This report follows a search among 11 crystals that contain silicon. The target is a density of 5.472 g/cm³ within 0.200 g/cm³, and we calculate each candidate with PBEsol in VASP.

We already know the mean atomic mass of all candidates, as the following table shows.

\begin{tabular}{lrr}
\hline
candidate & structure & mean atomic mass (u) \\
\hline
Si5Ge4Sn3 & P31m & 66 \\
BaSrSi2N4 & Cmc2\_1 & 42 \\
VSi5C6 & P-4m2 & 22 \\
VWSi4 & C2/m & 58 \\
WSiGe2O8 & Cmm2 & 40 \\
LuNi2SiB2 & I4/mmm & 57 \\
ZnCdSi4O10 & Amm2 & 28 \\
ZrTa2NbSi4 & Pmmm & 82 \\
Ni2RuSi6 & I4/mmm & 43 \\
HfSi2Ge2C & Imm2 & 65 \\
Si11Ge3 & Imm2 & 38 \\
\hline
\end{tabular}

Earlier results for crystals that contain silicon show that those with a higher mean atomic mass mostly have a higher density, and this guides the choice.

For LuNi2SiB2, the first candidate, we get 7.697 g/cm³. The result is too high, so we move to a crystal with a lower mean atomic mass: Si11Ge3, with 38 u. It gives 3.040 g/cm³. The linear estimate through the last two points is a mean atomic mass of 48 u. The nearest candidate still open is Ni2RuSi6, with 43 u. The result is 5.260 g/cm³. This report ends the search with no match. The results and the search rule narrow the mean atomic mass of the wanted crystal to a range from 43 u to 57 u. The candidates we have not yet tried all lie outside that range. Of the results we have, Ni2RuSi6's 5.260 g/cm³ comes closest.